## Hf4CN2 (I-4m2): setting the density by adjusting the biaxial strain in the (100) plane

The question was at which biaxial strain in the (100) plane the density of Hf4CN2 (I-4m2) reaches 13.587 g/cm³, to within 0.030 g/cm³. I've tried to answer it with PET-MAD-S 1.6 calculations in UPET. The set-up only allows runs at -2.4, -1.6, -0.8 and 0 %, so I can't check any intermediate values.

I started at 0 %, which gave 13.237 g/cm³. Because stretching a crystal usually lowers its density, a value that is too low tells you which side of the range to search. I therefore went to -1.6 % and got 13.594 g/cm³. That falls within the tolerance, so no further runs were needed.